We want the band gap of WS2 (P6_3/mmc) to be 0.755 eV, within 0.007 eV. The question is which biaxial strain in the (0001) plane gives this. Calculations with PBEsol in PySCF answer it. The atomic positions and cells had already been relaxed with PBE+D3(BJ). The allowed settings are -2.4, -1.2, 0, +1.2 and +2.4 %. We cannot run a calculation at any other setting.

We start at 0 %. The result is 0.864 eV. Too high. With one point we cannot tell which way to move. So we try −2.4 %. The result is 0.897 eV. We moved away from the target. We turn around and try +1.2 %. The result is 0.860 eV. The last step went the right way, but not far enough. So the next run is at +2.4 %, further on. It gives 0.757 eV. This is within the tolerance, so the search ends.

We now collect the runs in one table. They appear in the order in which they were made.

\begin{tabular}{lr}
\hline
strain (\%) & band gap (eV) \\
\hline
0 & 0.864 \\
-2.4 & 0.897 \\
1.2 & 0.860 \\
2.4 & 0.757 \\
\hline
\end{tabular}